Here are 13 films with (010) faces. We want one whose surface energy comes to 0.84 J/m², within 0.05 J/m². Candidates are calculated one after another with HSE06 in the unnamed code. Earlier calculations already give the mean nearest-neighbour distance of each candidate. The table below lists them.

```
candidate         crystal structure    film  mean nearest-neighbour distance (Å)
HfO2(010)                      Pnma   6.6 Å                                 2.08
MgSn2Pb2Se5(010)               Imm2  12.0 Å                                 2.75
CdSiN2(010)                  Pna2_1   6.7 Å                                 1.81
CaO2(010)                      C2/c   5.3 Å                                 1.73
SrW2O6(010)                    C2/m   4.4 Å                                 1.88
ZnGaAgSe3(010)                   Cm   4.0 Å                                 2.39
TaGaO4(010)                    P2/c  16.7 Å                                 1.90
Li2O(010)                      Pnma   7.7 Å                                 1.86
MgVO3(010)                     Cmcm  15.2 Å                                 1.81
Ba3MoO6(010)                   C2/m   6.0 Å                                 2.10
Ba2ZnAsN(010)                P2_1/m   8.3 Å                                 2.24
Ba2SrS3(010)                   Immm   9.3 Å                                 3.07
NbGaO4(010)                    P2/c  16.7 Å                                 1.89
```

In earlier results for films with (010) faces, those with a larger mean nearest-neighbour distance mostly had a lower surface energy. This rule shapes which candidate comes next. Starting with CdSiN2(010), we get 1.80 J/m². That is too high, so the next candidate should have a larger mean nearest-neighbour distance. The choice is ZnGaAgSe3(010), whose mean nearest-neighbour distance is 2.39 Å. It gives 0.22 J/m². The last two results define a straight line. It reaches the target at a mean nearest-neighbour distance of roughly 2.16 Å. Ba3MoO6(010), at 2.10 Å, is the nearest candidate left, and it gives 0.50 J/m². That is too low, so the next candidate should have a smaller mean nearest-neighbour distance. The choice is Li2O(010), whose mean nearest-neighbour distance is 1.86 Å. It gives 0.85 J/m². That makes this crystal the answer. It took four runs to find it.